For Si3Ge2SnN8 (Pm), the biaxial strain in the (010) plane is sought at which the band gap comes to 2.809 eV, with a tolerance of 0.030 eV. Each run is an r2SCAN calculation in the unnamed plane-wave code. Calculations are available only at -2.4, -1.2, 0, +1.2 and +2.4 %.

The first run, at 0 %, gives 3.033 eV. Since the result is too high and its dependence on the setting is not yet known, a second run follows at +2.4 %. It yields 2.567 eV. From a linear estimate through the last two points, the target lies at about +1.2 %. The next run therefore uses +1.2 % and gives 2.829 eV. The result is close enough to 2.809 eV to lie within the tolerance, so the search stops here.